Finding the shear strain between [100] and [001] at which Al2Rh (P4/mmm) reaches a target mean nearest-neighbour distance

Using PBE in VASP, we search for the shear strain between [100] and [001] at which the mean nearest-neighbour distance of Al2Rh (P4/mmm) equals 2.55 Å to within 0.01 Å. Here the choice is limited: a run can be performed at 0, +2.25, +4.5 and +6.75 %, and at no other setting.

The search opens with a run at +6.75 %, which gives 2.50 Å. A value that is too low at an end of the range tells us which way to go, since settings exist on one side only. The next step is +4.5 %, and this run gives 2.52 Å.

We are moving in the right direction but have not gone far enough. Continuing to +2.25 %, we obtain 2.53 Å. The last step went in the right direction but not far enough, so we move further on, to 0 %. It gives 2.55 Å. Since this is within the tolerance of the target, the search ends at this point.